We sought, among 12 crystals that contain strontium, a crystal with a maximum zone-centre phonon frequency without LO shift of 777.83 cm⁻¹ to within 40.00 cm⁻¹. Candidates were calculated one after another with PET-OMat-S using UPET.

For all candidates, the mean atomic mass is known in advance, as listed below.

```
candidate                 mean atomic mass (u)
KSrH3 (cubic perovskite)                  25.9
Sr2NiWS6 (Fm-3m)                          61.0
Sr2FeSeO6 (Fm-3m)                         40.6
Sr2VPtO6 (P4/mmm)                         51.7
SrAl2Ag (P4/mmm)                          62.4
SrPtAs (P6_3/mmc)                        119.2
Sr2MgS3 (P-3m1)                           49.3
SrZnPdGe2 (I-4m2)                         80.9
SrPd2As2 (P4/mmm)                         90.1
SrP2C (R-3m)                              40.4
Sr2CaMoO6 (Fm-3m)                         40.7
Sr2InPS6 (Pmm2)                           51.3
```

For crystals that contain strontium, earlier results indicate that the maximum zone-centre phonon frequency without LO shift is mostly lower where the mean atomic mass is higher. The search made use of this relation.

We began with Sr2NiWS6, for which the maximum zone-centre phonon frequency without LO shift is 431.09 cm⁻¹.

As the result falls short of the target, we turned to a crystal with a lower mean atomic mass, namely SrP2C (40.4 u), which yields 1248.67 cm⁻¹.

Fitting a straight line to the last two points, the target corresponds to a mean atomic mass near 52.3 u. Sr2VPtO6, at 51.7 u, is the nearest candidate left and yields 758.78 cm⁻¹.

The result lies within the tolerance, and this crystal is therefore the one sought.